## Finding the biaxial strain in the (110) plane at which LiCl (rock salt) reaches a target mean nearest-neighbour distance

The aim is the biaxial strain in the (110) plane at which LiCl (rock salt) has a mean nearest-neighbour distance of 2.5313 Å, to within 0.0008 Å. Calculations use PBEsol in Quantum ESPRESSO. The available settings are 0, +0.8, +1.6 and +2.4 %. No other setting can be run.

The search begins at +2.4 %, with a result of 2.5473 Å. It is known that stretching a crystal usually moves its atoms apart. Because the current value is too high, the next run used +1.6 % and obtained 2.5417 Å. A linear estimate puts the target at roughly +0.11 %, so the next run is at 0 %, the closest setting. It gives 2.5318 Å. That result is within the tolerance, and the search stops after three runs.